Target density of ZrNbCN (P4/mmm) reached through the strain along [001] under uniaxial stress

The strain along [001] under uniaxial stress at which the density of ZrNbCN (P4/mmm) reaches 7.600 g/cm³, within 0.004 g/cm³, is sought by calculations with WC in Quantum ESPRESSO. Calculations are available for -1.5, -1, -0.5 and 0 % only.

The search is started at 0 %, which gives 7.548 g/cm³. It is known that stretching a crystal usually lowers its density. As the current value is too low, -0.5 % is run next and gives 7.574 g/cm³. From the last two runs, a straight line suggests about -1.00 %. The closest setting available is -1 %, which yields 7.601 g/cm³. With this, the tolerance is satisfied. In total, three runs were made.